Sought is a crystal among 9 crystals that contain aluminium whose band gap is 2.20 eV (within 0.20 eV). Candidates are calculated one after the other with r2SCAN, using VASP 6.6.1. Prior to these calculations, the structures were relaxed with PBEsol.

Already available for all candidates is the mean atomic mass, as listed below.

```
candidate,structure,mean atomic mass (u)
YSc3Al3In2N9,P31m,36.7
Al5GaN6,P31m,24.1
NaAlSi2O6,C2/c,20.2
AlPt3,P4/mbm,153.1
CeAlSi,I4_1md,65.1
Sr2TaAlO6,C2/m,47.9
TaAlO4,Cmmm,45.3
Mn4AlInB4,Cmmm,40.5
Al2InSb3,P3m1,89.0
```

The candidates were chosen with the help of a trend seen in earlier results for crystals that contain aluminium: where the mean atomic mass is higher, the band gap is mostly smaller.

1. First, CeAlSi is tried, giving 0.00 eV.
2. With the result below the target, Al5GaN6 is calculated next, as its mean atomic mass of 24.1 u is lower. This yields 4.39 eV.
3. Fitting a straight line to the last two results gives a mean atomic mass of about 44.6 u. So TaAlO4 is next, at 45.3 u. Its result is 2.34 eV.

This crystal is therefore the one that was sought, and the search ends after three runs.